Crystals of space group P2/m with a given minimum direct gap

This entry searches 9 crystals of space group P2/m for a minimum direct gap of 0.618 eV within 0.060 eV. Each candidate is calculated in turn with r2SCAN in GPAW. The following values of formation energy come from earlier calculations on the candidates.

| candidate | formation energy (eV/atom) |
|---|---|
| AlCdS2Cl | −0.95 |
| Pb6SeS5 | −0.68 |
| InCdS2Cl | −0.77 |
| Nb2O5 | −2.90 |
| GaCdS2Cl | −0.71 |
| SiSn3O8 | −2.02 |
| Cd4SiSnO8 | −1.67 |
| Y6ScAlN8 | −1.81 |
| ScCdS2Cl | −1.38 |

In earlier results for crystals of space group P2/m, those whose formation energy is higher mostly have a smaller minimum direct gap. The selection follows this rule, restricted to crystals of space group P2/m.

First candidate: Nb2O5, giving 2.885 eV.

The result exceeds the target. Next is Pb6SeS5, whose formation energy is higher at −0.68 eV/atom, and it gives 0.599 eV.

The value lies within the tolerance, so this crystal is the answer to the search.